Which biaxial strain in the (001) plane brings the c-axis product of resistivity and mean free path of Hf2Au (I4/mmm) to 32.9 ×10⁻¹⁶ Ω m², within 0.1 ×10⁻¹⁶ Ω m²? Calculations with r2SCAN in the unnamed code can answer this. Calculations can only be run at the following settings: 0, +0.8, +1.6 and +2.4 %.

At 0 %, the calculation gives 30.5 ×10⁻¹⁶ Ω m². Since the starting point was an extreme setting and the result was too low, the search can only move in one direction. The next candidate is +1.6 %, and it yields 33.3 ×10⁻¹⁶ Ω m². The results at 0 % and +1.6 % are on either side of the target. A run at +0.8 %, in between, gave 32.9 ×10⁻¹⁶ Ω m². The result is within the tolerance, which ends the search after three runs.